At which pressure does the volume per atom of Rh (fcc) reach 13.5 Å³, within 0.1 Å³? This is answered by calculations with GFN1-xTB in tblite. The admissible settings are 0, 5, 10, 15 and 20 GPa, and no values between them are computed.

Starting at 5 GPa, the calculation gives 13.9 Å³. Result so far: too high. Physical basis for the next step: pressure lowers the volume per atom. Next setting: 15 GPa, giving 13.3 Å³.

From a linear estimate based on the last two runs, the target should be reached at roughly 11.7 GPa. The nearest available setting is 10 GPa, so the next run is made there. It gives 13.6 Å³. The target is reached within the tolerance after three runs, and the search ends here.